# A survey of crystals that contain sulfur in pursuit of a target minimum direct gap

Calculations with rev-vdW-DF2 in CP2K 2026.2 are used to identify which of 16 crystals that contain sulfur reaches a minimum direct gap of 1.23 eV, within 0.05 eV. The candidates are treated one at a time. Earlier calculations provide the mean nearest-neighbour distance of each candidate, as listed below.

```
candidate           mean nearest-neighbour distance (Å)
W2Mo2SeS7 (Pm)                                     2.43
ZnS (NiAs type)                                    2.56
Zn3Cd2SeS4 (R3m)                                   2.42
PtSO (R3m)                                         2.22
Pt2SnS6 (P-3m1)                                    2.48
AuBS2 (I-42d)                                      2.09
W2Te3S (Cm)                                        2.58
WS3 (P-42_1m)                                      2.18
WMoSe2S2 (Pm)                                      2.46
WSeS (P6_3mc)                                      2.46
PtSn2Se2S4 (P-3m1)                                 2.59
Al4Se3S (P3m1)                                     2.44
Pb8Te4SeS3 (R-3m)                                  3.12
Sn4Se7S (Pm)                                       2.75
SrSnS3 (R3m)                                       2.80
Ge2TeS (Cm)                                        2.62
```

The choice of candidates is guided by a trend seen in earlier results for crystals that contain sulfur, in which a larger mean nearest-neighbour distance is mostly accompanied by a smaller minimum direct gap.

1. For Ge2TeS, the first crystal examined, the result is 0.80 eV.
2. Since the value is too low, the next candidate should have a smaller mean nearest-neighbour distance. Zn3Cd2SeS4, with 2.42 Å, gives 0.94 eV.
3. Too low, then. Moving to a smaller mean nearest-neighbour distance leads to PtSO (2.22 Å), for which the calculation returns 1.26 eV.

The result identifies this crystal as the one sought, which concludes the search.